This section describes how I searched 15 crystals that contain lead for a bulk modulus of 144.3 GPa (within 4.0 GPa), computing the bulk modulus for each candidate in turn with SevenNet-l3i5 in SevenNet.

For reference, the candidates and their formation energy, known from earlier calculations, are:

| candidate | structure | formation energy (eV/atom) |
|---|---|---|
| TiSnPb2O6 | Amm2 | −1.842 |
| Li2PbTeO6 | R3 | −1.320 |
| PtPb2 | P31m | −0.167 |
| GePb5Se2S4 | C2/m | −0.472 |
| NbRuPb2O6 | P4/mmm | −1.490 |
| Zn3Sn2PbP6 | P-4m2 | −0.140 |
| BaSn2PbO6 | Pmm2 | −1.773 |
| HfTiPb2O6 | P4/mmm | −2.407 |
| HfSnPb4Sb2O13 | Cm | −1.720 |
| ZrNb2Pb3O9 | Pm | −2.076 |
| Sc2ZnPbO6 | P-6m2 | −2.120 |
| NbGaPb2O6 | P4/mmm | −1.788 |
| SrPbSb4O12 | P-31m | −1.679 |
| HfAl2PbO6 | P-3m1 | −2.543 |
| Al2PbB2O7 | R32 | −2.497 |

To choose among the candidates, I relied on earlier results for crystals that contain lead: in these, the bulk modulus is mostly lower where the formation energy is higher.

1. The first candidate is Li2PbTeO6, whose bulk modulus comes out as 98.2 GPa.
2. To raise the result, I turned to Sc2ZnPbO6, which has a lower formation energy of −2.120 eV/atom. Its result is 143.8 GPa.

This crystal is therefore the one I was looking for.